The search looks among 13 crystals of space group Imm2 for one with a volume per atom of 11.42 Å³, within 0.60 Å³. Candidates are calculated one by one with LDA in GPAW.

Below, each candidate is listed with its known mean atomic mass.

\begin{tabular}{lr}
\hline
candidate & mean atomic mass (u) \\
\hline
MgZn2S3 & 41.9 \\
Zn2HgS3 & 71.3 \\
Al2GaSb2P & 66.4 \\
Ti3GeO8 & 28.7 \\
ZnCdHgS3 & 79.1 \\
Al2GaAs3 & 58.1 \\
GaIn2Sb3 & 110.8 \\
Si4GeSn5 & 77.9 \\
GeSn5C4 & 71.4 \\
Ga2InAs3 & 79.8 \\
SrCaCuO3 & 39.9 \\
Si2Sn & 58.3 \\
TaNbN2 & 75.5 \\
\hline
\end{tabular}

For crystals of space group Imm2, earlier results link the mean atomic mass to the volume per atom: where the mean atomic mass is higher, the volume per atom is mostly larger. The choice of candidates follows this.

The search starts with Zn2HgS3, which gives 20.30 Å³.

Too high, so the search moves to a lower mean atomic mass. SrCaCuO3, with 39.9 u, gives 12.82 Å³.

A straight line through the last two points suggests a mean atomic mass of about 34.0 u, so Ti3GeO8, with 28.7 u, is next. It gives 11.28 Å³.

The crystal matches the target of 11.42 Å³. The search ends after three runs.